The aim here is to find, among 12 films that contain silicon, one with an ionisation energy of 6.11 eV to within 0.10 eV. Each candidate is calculated in turn using PBEsol in VASP.

Earlier calculations give the band gap of each candidate, as listed below.

\begin{tabular}{lrrr}
\hline
candidate & crystal structure & film & band gap (eV) \\
\hline
SiO2(100) & P4\_12\_12 & 7.6 Å & 5.6 \\
TiSiN2O(010) & Cc & 5.8 Å & 2.0 \\
Cu2SiSeS2(010) & Imm2 & 22.0 Å & 0.3 \\
CaLi4MgSi2(11-20) & R3m & 11.2 Å & 0.2 \\
BeSiAs2(110) & I-42d & 15.1 Å & 0.3 \\
Al2Si2O7(001) & C2/c & 4.4 Å & 3.8 \\
SiGeN2O(010) & Cm & 4.5 Å & 0.8 \\
CdSiCS(11-20) & P3m1 & 8.3 Å & 0.6 \\
LiSiNO(100) & Pca2\_1 & 13.0 Å & 3.6 \\
ZrSiC2(10-10) & P6\_3mc & 8.6 Å & 0.2 \\
Si5Sn(11-20) & P3m1 & 4.0 Å, H-capped & 2.0 \\
Si2GeC(11-20) & R3m & 3.5 Å & 0.8 \\
\hline
\end{tabular}

Among films that contain silicon, earlier results indicate that the band gap and the ionisation energy tend to rise together. This is used to guide the choice.

First up is BeSiAs2(110), which gives 5.12 eV. Too low, so a larger band gap is called for. The next choice is TiSiN2O(010), at 2.0 eV, and it yields 5.27 eV. The last result is too low, which points to a crystal with a larger band gap. For LiSiNO(100), with 3.6 eV, we get 6.04 eV. That settles it: this is the crystal the search set out to find.